In this section, 15 crystals of space group P4/mmm were searched for one with a volume per atom of 21.433 Å³ to within 0.600 Å³. The runs were made one after another with PBE in VASP 6.6.1. Before the search, the mean atomic mass of every candidate was available. These values are listed in the table that follows.

| candidate | mean atomic mass (u) |
|---|---|
| LiHf2GaO6 | 52.96 |
| Rb2BrCl | 71.57 |
| SrZnH4 | 26.17 |
| LuTiSO2 | 57.38 |
| Ca2LiBiO4 | 45.01 |
| CoWSi4 | 59.19 |
| AgAsSe2 | 85.18 |
| Ag2IBr | 105.64 |
| TaNbPt6 | 180.54 |
| RbHg4As3 | 139.07 |
| HfAl | 102.74 |
| BaSrNb2O6 | 50.68 |
| LiGe2BiO6 | 45.72 |
| Sr2TiTaSe6 | 87.79 |
| NaSc2AgSe4 | 67.08 |

Among crystals of space group P4/mmm, a higher mean atomic mass had mostly gone with a larger volume per atom in earlier results. The choice of candidates followed this trend.

Starting with LiHf2GaO6, the calculation gave 13.602 Å³.

This was too low, so a crystal with a higher mean atomic mass was taken next: Ag2IBr, whose mean atomic mass was 105.64 u. It gave 27.104 Å³.

A linear estimate from the last two results placed the target near a mean atomic mass of 83.51 u. The closest remaining candidate was AgAsSe2, with 85.18 u, which gave 21.363 Å³.

This crystal matched the target, and the search was complete after three runs.